Looking through crystals of space group P2_1 that contain sulfur for a target value of formation energy

Goal: among 8 crystals of space group P2_1 that contain sulfur, find one with a formation energy of -0.4992 eV/atom (tolerance 0.0500 eV/atom). Each candidate is calculated separately in Quantum ESPRESSO at the PBEsol level. The mean atomic mass, already known, is listed for each candidate:

```
candidate  mean atomic mass (u)
NbInS2O2                   50.6
WMoS6                      59.0
Pd2TeSe2S                  88.4
Co2GeSeS2                  55.6
Na3PSe2S2                  40.3
Cu4SeSO2                   49.7
Li2H2SO5                   12.8
Fe2SbAsS2                  62.1
```

For crystals of space group P2_1 that contain sulfur, earlier results link a higher mean atomic mass with a higher formation energy in most cases. Candidates are picked with this in mind.

For Li2H2SO5, taken first, the formation energy is -1.7345 eV/atom.

The result is below target. Next comes WMoS6, whose mean atomic mass is higher at 59.0 u, and it gives -0.3685 eV/atom.

Drawing a straight line through the two latest points gives a mean atomic mass of roughly 54.6 u. Co2GeSeS2, with 55.6 u, is nearest and yields -0.4790 eV/atom.

That matches. Search done after three runs.